**Finding the biaxial strain in the (0001) plane that gives Si3Ge2 (R3m) a set strain normal to the plane**

The strain normal to the plane of Si3Ge2 (R3m) depends on the biaxial strain in the (0001) plane. We look for the setting that gives 0.784 %, within 0.100 %. Each run uses GFN1-xTB in tblite 0.8.0. The runs exist for -2.4, -1.2, +1.2 and +2.4 %, and for no other settings.

The first run, at +1.2 %, gives -0.715 %. Physics points the way here: a crystal that is stretched in a plane usually gets thinner across it. With the value too low, we pick -2.4 %. The result is 1.570 %. We draw a straight line through the last two results. It hits the target near -1.2 %. We run at -1.2 %, the closest setting, and get 0.753 %. Target met: -1.2 % yields 0.753 %. This takes three runs.